At which pressure does the volume per atom of Lu2Ge2O5 (P-3m1) reach 13.476 Å³, within 0.090 Å³? Calculations with PET-MAD-S 1.6 in UPET answer this. The settings open to calculation are 0, 1.5, 3, 4.5 and 6 GPa, and no others.

First run at 0 GPa: 15.901 Å³. The value so far is too high. Since pressure lowers the volume per atom, the next run uses 1.5 GPa, which gives 13.748 Å³. Going further, to 3 GPa, gives 13.465 Å³. That is close enough to the target, so the search stops here.